Question: at which biaxial strain in the (001) plane does the density of Ba2TiSnO6 (P4/mmm) reach 6.355 g/cm³, within 0.020 g/cm³? Calculations with rigid-ion Morse in LAMMPS are used to find out. Calculations are limited to 0, +1.5, +3 and +4.5 %.

Starting at 0 %, the calculation gives 6.650 g/cm³. So far the value is too high. Known from physics: stretching a crystal usually lowers its density. Next run uses +3 % and gives 6.428 g/cm³. Straight-line estimate: +4.0 %. The run at +4.5 %, nearest to it, yields 6.313 g/cm³. Search ends without a match. +3 % and +4.5 % are adjacent settings, and 6.355 g/cm³ falls between their results. Neither is within the tolerance. The nearer one is +4.5 %, with 6.313 g/cm³. Linear interpolation puts the target at about +4.0 %.